Which of 8 crystals of space group Cm has a transverse speed of sound of 3.026 km/s, within 0.090 km/s? To answer this, the transverse speed of sound is calculated with PET-MAD-S 1.6 in UPET for one candidate after another.

Below is a table of the candidates and their known mean atomic mass.

```
candidate    mean atomic mass (u)
Ga2In4As3P3                    76
Zn2Cd3Se2S3                    72
Y3Sc3AlN7                      38
Ga4Te2Se3S                     80
Y5GaN6                         50
Zn3HgTeSe3                     95
Al3Ga2InPN5                    36
TaNbW2S5O3                     71
```

The selection is guided by a trend seen in earlier results for crystals of space group Cm: a higher mean atomic mass mostly comes with a lower transverse speed of sound.

The first candidate is Y3Sc3AlN7, and its transverse speed of sound comes out at 4.880 km/s.

That is too high. A candidate with a higher mean atomic mass is needed, so Zn2Cd3Se2S3 (72 u) comes next and gives 2.064 km/s.

That is too low. A candidate with a lower mean atomic mass is needed, so Y5GaN6 (50 u) comes next and gives 3.176 km/s.

This is too high, so the next candidate has a higher mean atomic mass: TaNbW2S5O3, whose mean atomic mass is 71 u. It gives 3.082 km/s.

The result lies within the tolerance, which makes this the crystal the search set out to find.